The question addressed here is the thickness of a hydrogen-capped film with (001) faces needed for the electron affinity of Ge (diamond) to reach 3.82 eV within 0.03 eV. It is answered by PBE calculations run in VASP 6.6.1. Calculations are available only at 5.8, 8.6, 11.5 and 14.4 Å.

The initial run is made at 11.5 Å and gives 3.96 eV. The result lies above the target. To find out which way to move, a second run is made at 14.4 Å, giving 4.08 eV. The direction was wrong, so the setting is changed to 8.6 Å on the other side. There the value is 3.82 eV. This meets the target 3.82 eV within the tolerance, and no further run is needed.